For NiSi (P2_13), we search for the biaxial strain in the (001) plane at which the strain normal to the plane equals −2.4 % within 0.3 %. All runs use PET-MAD-S 1.6 in UPET. Runs are possible at -1.6, -0.8, +0.8 and +1.6 %, and at no other setting.

At +0.8 %, the first calculation yields −1.4 %. The current result is too high. We use the fact that a crystal that is stretched in a plane usually gets thinner across it and choose +1.6 % as the next setting. This run gives −2.6 %. This meets the target: at +1.6 %, the value is −2.6 %, close enough to −2.4 % after two runs.